Calculations with PBEsol, run in Quantum ESPRESSO, were set up to find the strain along [111] under uniaxial stress at which the band gap of Ba2TaBiO6 (Fm-3m) reached 2.539 eV, give or take 0.010 eV. Only a fixed set of settings was available for the simulations: 0, +1, +2 and +3 %.

Starting at 0 %, the calculation returned 2.605 eV. The first run had used the setting at one end of the range, and its value came out too high. That left only settings on one side, so the next run used +1 %, which gave 2.542 eV. This result fell within the tolerance, so no further runs were needed. In all, the search took two runs.